## Selecting one of the crystals of space group I4mm by its band gap

One at a time, candidates from 13 crystals of space group I4mm are calculated with HSE06@PBE in GPAW, until one shows a band gap of 0.98 eV within 0.20 eV. All structures used here had previously been relaxed with PBEsol.

The candidates and their known mean atomic mass are as follows:

```
candidate    mean atomic mass (u)
CaLaAlO4                     38.6
Cs2SnI4BrCl                 111.9
TaNbO5                       50.6
Ba4ICl3F4                    71.5
LaLuMgS4                     66.6
Na2TlAgO2                    65.0
Rb2SnBrCl5                   60.8
LaLuMgO4                     57.5
LaLuMgSe4                    93.4
Pb3TeSeS                    143.4
ZrSnPb2O6                    72.0
SrLi2TaNbO7                  40.6
SrLaAlO4                     45.4
```

For crystals of space group I4mm, earlier results suggest that the band gap is mostly smaller where the mean atomic mass is higher. The choice of candidates follows this trend. First, SrLi2TaNbO7 is calculated. Its band gap is 3.57 eV. To bring the value down, a crystal with a higher mean atomic mass is chosen: LaLuMgSe4, at 93.4 u. It gives 2.12 eV. A linear estimate places the target at a mean atomic mass of about 134.9 u. The nearest candidate still available is Pb3TeSeS, with 143.4 u, and its result is 0.47 eV. Too low, so Cs2SnI4BrCl is tried next, with a lower mean atomic mass of 111.9 u. Its result is 1.02 eV. With this result the target is met, and the search among the crystals is complete.